The question is at which pressure the mean nearest-neighbour distance of LaYGa2O6 (R32) reaches 2.025 Å, within 0.002 Å. I answered it with PBE calculations in VASP 6.6.1. For this one, runs can be done at 0, 5, 10 and 15 GPa and nowhere in between.

At 0 GPa the result is 2.061 Å.

The value so far is too high. Since pressure usually brings the atoms closer together, the next setting to try is 5 GPa, and that gives 2.042 Å.

The linear estimate through the last two runs is about 9.5 GPa. Running the nearest setting, 10 GPa, gives 2.026 Å.

That meets the target within the tolerance, and the search ends here.